## Selection of a crystal with a given change in volume per atom from point defects in crystals that contain selenium

Objective: identify which of 9 point defects in crystals that contain selenium has a change in volume per atom of 6.2 %, within 0.1 %. The change in volume per atom is calculated for one candidate at a time with PBE+D3(BJ) in VASP.

The candidates and their distance to the site's neighbours, as obtained in earlier calculations:

| candidate | crystal structure | defect | mean distance to neighbours (Å) |
|---|---|---|---|
| Sb2Te2Se | R-3m | 12.5% Ti | 2.742 |
| TaWSe4 | P-6m2 | 25% Bi | 3.081 |
| TaMoSe3S | P3m1 | 8.33% Cl, +1% biaxial strain in the (0001) plane | 2.576 |
| W3SeS5 | Cm | Nb-doped, cell of 27 atoms | 2.466 |
| TaMoSe2S2 | P-6m2 | 25% Sb | 2.751 |
| Mo2TeSe2S | P3m1 | Br-doped, +1.5% biaxial strain in the (0001) plane, cell of 24 atoms | 2.621 |
| WMoSe4 | P-3m1 | 25% Sb | 2.818 |
| ZrHf3Se8 | P2/m | Sb-doped, cell of 24 atoms | 2.913 |
| TiPtTe2Se2 | P3m1 | 25% Bi | 2.761 |

The choice is guided by earlier results for point defects in crystals that contain selenium: in these, the change in volume per atom is mostly larger where the distance to the site's neighbours is larger.

Candidate 1: WMoSe4 with 25% Sb. Calculated change in volume per atom: 2.6 %.

The value is too low. TaWSe4 with 25% Bi, with its larger distance to the site's neighbours of 3.081 Å, is calculated next and yields 6.2 %.

This is the crystal that was looked for. No further candidates are examined.